Question: which biaxial strain in the (111) plane gives ZrPtGe (half-Heusler) a Poisson's ratio of 0.316, within 0.001? It is answered by runs with PBEsol in Quantum ESPRESSO. Runs can be done only at -2, -1, 0, +1 and +2 %.

At 0 %, the first run gives 0.321. The result lies above the target. To find the direction, a second run is made at −1 %: 0.326. The straight line through the last two points meets the target near +1.0 %. Next, then, is +1 %, with 0.316. This is within the tolerance, so the search ends here.